The goal is a crystal with a formation energy of -0.325 eV/atom. A deviation of up to 0.050 eV/atom is accepted. There are 14 crystals that contain niobium to choose from. We calculate them one by one with rev-vdW-DF2 in CP2K. Earlier calculations provide the mean nearest-neighbour distance for each candidate, as listed in the table.

| candidate | structure | mean nearest-neighbour distance (Å) |
|---|---|---|
| TaNbN2 | P-6 | 2.0823 |
| NbSeS | R3m | 2.5232 |
| Ti3Nb3Al2C4 | P-3m1 | 2.2659 |
| NbB2 | P6/mmm | 2.0085 |
| NbWSe3S | P3m1 | 2.5445 |
| ScNbBr2N2 | P-6m2 | 2.2212 |
| Ti2NbN3 | Pmmm | 2.1338 |
| NbGe2AsTe5 | P3m1 | 2.8392 |
| HfTiNb2N4 | P2/m | 2.1712 |
| NbAs2 | I4/mmm | 2.7870 |
| Ta2NbC3 | P-3m1 | 2.2245 |
| TaNbN2 | P-6m2 | 2.2213 |
| TaNbWSi6 | Fmm2 | 2.6643 |
| Ta3NbC2 | C2/m | 2.1858 |

Earlier work on crystals that contain niobium shows a trend. A larger mean nearest-neighbour distance mostly comes with a higher formation energy. The next candidate is chosen with this in mind. Ti2NbN3 is calculated first. It gives -1.747 eV/atom. The value falls short of the target. A larger mean nearest-neighbour distance is called for. NbAs2 has 2.7870 Å and gives -0.351 eV/atom. This is the crystal that was sought.